### Finding a crystal with a given effective hole mass among crystals that contain germanium

Which of 13 crystals that contain germanium has an effective hole mass of 0.7 mₑ, within 0.1 mₑ? We calculate the effective hole mass for one candidate at a time, with r2SCAN in VASP 6.6.1.

Earlier work gives us the band gap for all candidates. The table collects them.

| candidate | structure | band gap (eV) |
|---|---|---|
| HfSi4GeN8 | Pm | 3.4 |
| Si3Ge3N8 | P31c | 4.1 |
| Mg2Ag4GeSnSe8 | C2 | 0.8 |
| SrGeH2O4 | I-42d | 4.9 |
| NbAlSiGeO8 | I-4m2 | 3.8 |
| Ge3SnO8 | P2/m | 2.0 |
| KGe2Br5 | I4/mcm | 2.3 |
| Ge3TeSeS | P3m1 | 0.6 |
| ZrTiGe2O6 | I4mm | 1.9 |
| In2CdGeP4 | I-42m | 1.1 |
| K3AuGe4 | Pmmn | 1.0 |
| GeSn3O8 | Pmmm | 1.5 |
| Ti2SiGeO8 | Imm2 | 1.9 |

We draw on earlier results for crystals that contain germanium. In these, a larger band gap mostly means a larger effective hole mass. That steers the choice. In2CdGeP4 goes first. It gives 0.2 mₑ. The value falls short. We choose ZrTiGe2O6, whose band gap of 1.9 eV is larger. The calculation yields 0.7 mₑ. This is within the tolerance of the target, and the search stops after two runs.